The question is which biaxial strain in the (0001) plane gives ZrSnSe2S2 (P3m1) a mean nearest-neighbour distance of 2.612 Å, with a tolerance of 0.002 Å. r2SCAN+D3(BJ) calculations in VASP settle it. The available settings are -2.4, -1.2, 0, +1.2 and +2.4 %. No other setting can be run.

First, 0 %: the run gives 2.616 Å.

It is known that stretching a crystal usually moves its atoms apart. Because the current value is too high, the next run used -1.2 % and obtained 2.605 Å.

The search ends without a match. The target of 2.612 Å lies between the results for -1.2 % and 0 %, which are adjacent settings, yet both miss the tolerance. Of the two, 0 % comes closest with 2.616 Å. Linear interpolation puts the target near -0.4 %.